To find the pressure at which HfMoN2 (P-6m2) has a lattice parameter c of 5.5992 Å, within 0.0020 Å, a series of MACE-MPA-0 calculations was run in MACE. Runs can be performed at 0, 3, 6, 9 and 12 GPa, and at no settings in between.

The first run, at 0 GPa, gives 5.6479 Å. At this point the result is too high. It is known that pressure usually shortens the lattice parameters. This points the search toward 6 GPa, where the value is 5.6225 Å. According to a straight line through the previous two runs, the target lies at about 11.5 GPa. At 12 GPa, the setting closest to this, the calculation gives 5.5990 Å. The result lies within the tolerance, and the search is complete after three runs.

The table below lists all runs described above, in the order in which they were made.

| pressure (GPa) | c (Å) |
|---|---|
| 0 | 5.6479 |
| 6 | 5.6225 |
| 12 | 5.5990 |